At which pressure does the volume per atom of Zn2CdHgS4 (Cm) come to 22.16 Å³? The tolerance is 0.10 Å³. To answer this, I ran PBE calculations in VASP 6.6.1. The calculations can only be done at 0, 1.5, 3 and 6 GPa.

At 0 GPa, the first run gives 23.23 Å³. So far the result is too high. Since pressure lowers the volume per atom, the next setting should be 3 GPa. The run with 3 GPa gives 22.17 Å³. At 3 GPa, the value is 22.17 Å³. This counts as a match for 22.16 Å³. In total, two runs were made.